# Searching among crystals that contain sulfur for a wanted static permittivity

Which of 14 crystals that contain sulfur has a static permittivity of 3.6, within 0.5? We calculate the static permittivity one candidate at a time with PBEsol in VASP.

We start from the band gap of each candidate, known from earlier calculations:

```
candidate    structure  band gap (eV)
CdSO4           Pmn2_1            3.3
Mg2SeS          P4/mmm            2.1
MgSO4              I-4            5.7
AlGaIn2SeS3         Pm            1.1
LiZnPS4            I-4            2.6
Mg2SeS          Pmn2_1            2.7
K5Na3S4          P-43m            2.3
Zn2BeSeS2        I-4m2            2.3
CuBS2            I-42d            1.6
Li8Se3S          Pm-3m            2.8
ZnGa2S4          P-42m            2.1
Na2In2SeS3          Cm            1.4
LiNbAg2S4        P-42m            1.5
Na6SeS2         I4/mmm            2.2
```

Earlier results for crystals that contain sulfur show that those with a larger band gap mostly have a lower static permittivity. We use this to guide the choice.

1. First up is LiNbAg2S4, which gives 5.0.
2. The value is above the target. A larger band gap is therefore sought, and Mg2SeS (P4/mmm) (2.1 eV) is calculated next, giving 18.0.
3. Mg2SeS (P4/mmm) does not follow the rule of thumb: its result lies further from the target. Other things besides the band gap matter, and the search continues. With the result too high, the search moved to a larger band gap: MgSO4 (5.7 eV), which gave 3.5.

This crystal meets the target, and the search ends after three runs.